# The biaxial strain in the (11-20) plane at which Mn2SeS (R-3m) reaches the wanted Fermi velocity

I looked for the biaxial strain in the (11-20) plane at which Mn2SeS (R-3m) has a Fermi velocity of 4.56 ×10⁵ m/s, within 0.01 ×10⁵ m/s. The runs used PBEsol in the unnamed code. We can only run it at 0, +1.2, +2.4 and +3.6 %.

I started at 0 %. That gave 4.45 ×10⁵ m/s.

The value from the first run was too low, and that run already used an extreme setting. So the search can only go one way. +1.2 % comes next and gives 4.56 ×10⁵ m/s. This lies within the tolerance of the target. The search took two runs.